# Searching over the strain along [010] under uniaxial stress for a wanted density of Co2CuRu (C2/m)

Our goal is a density of 10.17 g/cm³ for Co2CuRu (C2/m), within 0.01 g/cm³, and the setting we can change is the strain along [010] under uniaxial stress. We find it by running PBEsol calculations in SIESTA. Before we look for an answer, keep in mind that calculations can only be run at a fixed set of settings, namely 0, +1.2, +2.4 and +3.6 %.

As a starting point we choose 0 %, and the calculation gives 10.24 g/cm³. The value so far is too high. We know that stretching a crystal usually lowers its density, so the next setting should lie on the side this points to. We try +2.4 %, which gives 10.17 g/cm³. This is close enough to the target of 10.17 g/cm³, so the search ends after two runs.